Calculations with EAM in LAMMPS are used to find out which biaxial strain in the (100) plane brings the density of Fe4Ni5Pt (P2/m) to 10.636 g/cm³, to within 0.020 g/cm³. No settings other than -4.5, -3, -1.5 and 0 % can be used in the calculations.

Starting at −3 %, the calculated value is 10.823 g/cm³.

The current result is too high. From physics it is known that stretching a crystal usually lowers its density. Following this, the next run used −1.5 % and gave 10.642 g/cm³. This value is within the tolerance, so −1.5 % is the answer, with 10.642 g/cm³. In total, two runs were needed.